### Which of the crystals that contain aluminium has the wanted maximum zone-centre phonon frequency without LO shift

Which of 9 crystals that contain aluminium has a maximum zone-centre phonon frequency without LO shift of 396.1 cm⁻¹, within 20.0 cm⁻¹? The maximum zone-centre phonon frequency without LO shift is calculated for one candidate at a time. The calculations use PBEsol in the unnamed plane-wave code.

We start from known values. Earlier calculations give the mean nearest-neighbour distance of all candidates, listed here.

| candidate | structure | mean nearest-neighbour distance (Å) |
|---|---|---|
| Al5Sb4As | I-4 | 2.568 |
| Y6Al2C | Fm-3m | 2.591 |
| Al2GaInSb4 | P-4m2 | 2.683 |
| Al7Si | P4/mmm | 2.799 |
| Zr4Al2CN | P-3m1 | 2.443 |
| Al3GaO6 | Cm | 1.800 |
| AlGa7N8 | P-4m2 | 1.938 |
| Y2Al3SiSn | Cm | 2.729 |
| Al5AsP4 | I-4 | 2.377 |

The choice is guided by earlier results. In crystals that contain aluminium, the mean nearest-neighbour distance and the maximum zone-centre phonon frequency without LO shift mostly move in opposite directions. A larger mean nearest-neighbour distance points to a lower maximum zone-centre phonon frequency without LO shift.

The first calculation is for Al3GaO6. It gives a maximum zone-centre phonon frequency without LO shift of 796.3 cm⁻¹. This lies above the target. A larger mean nearest-neighbour distance should help. Al5Sb4As is taken next, with a mean nearest-neighbour distance of 2.568 Å. The result is 326.4 cm⁻¹. A linear estimate from the last two results gives a mean nearest-neighbour distance of about 2.454 Å. Zr4Al2CN is nearest among those left. Its mean nearest-neighbour distance is 2.443 Å, and it gives 587.2 cm⁻¹. The search ends here without a match. The results so far and the guiding rule place the wanted mean nearest-neighbour distance between 2.443 Å and 2.568 Å. No untried candidate falls in that range. The closest result came from Al5Sb4As, with 326.4 cm⁻¹.